Matching a target elastic constant C13 within crystals that contain carbon

We search 8 crystals that contain carbon for one with an elastic constant C13 of 26.7 GPa, within 4.0 GPa, and calculate the elastic constant C13 with PBEsol in CP2K for one candidate at a time. For each candidate, the formation energy is already known from earlier calculations:

| candidate | structure | formation energy (eV/atom) |
|---|---|---|
| TaNbC2 | P4/mmm | -0.6906 |
| Si5C | P3m1 | 0.2820 |
| HfTaC2 | P4/mmm | -0.9498 |
| TaVC2 | P4/mmm | -0.5902 |
| SiC3 | P-4m2 | 0.4039 |
| WC | wurtzite | 0.4418 |
| K2SrC2O6 | R-3m | -2.0201 |
| Al2CS | R3m | -0.4500 |

Earlier results for crystals that contain carbon show that those with a higher formation energy mostly have a higher elastic constant C13, and this guides the choice.

First we calculate Al2CS and obtain 34.2 GPa.

Too high. We therefore turn to TaVC2, whose formation energy is lower at -0.5902 eV/atom, and obtain 116.1 GPa.

This time the rule of thumb fails: TaVC2 moves the result away from the target. We keep in mind that formation energy is not all that counts and go on. To bring the value down, we take HfTaC2, a crystal with a lower formation energy of -0.9498 eV/atom. The result is 113.8 GPa.

The last value lies above the target, so the next candidate needs a lower formation energy. We choose K2SrC2O6 (-2.0201 eV/atom), which gives 27.7 GPa.

With this result the crystal matches 26.7 GPa, and the search stops after four runs.